**Which strain along [0001] under uniaxial stress gives Ga2CS (R3m) the wanted volume per atom**

For Ga2CS (R3m), we look for the strain along [0001] under uniaxial stress at which the volume per atom equals 16.35 Å³ to within 0.02 Å³. Each run uses r2SCAN+D3(BJ) in GPAW. Only the settings -2, -1, 0, +1 and +2 % can be computed, and the search is restricted to them.

The search begins at 0 %, which gives 16.09 Å³. The value so far is too low. Since stretching a crystal usually gives it more volume, the next run moves to +1 %. It gives 16.21 Å³. A straight line through the last two runs reaches the target at about +2.2 %. The nearest available setting is +2 %, which gives 16.34 Å³. That meets the target of 16.35 Å³ within the tolerance. The search ends after three runs.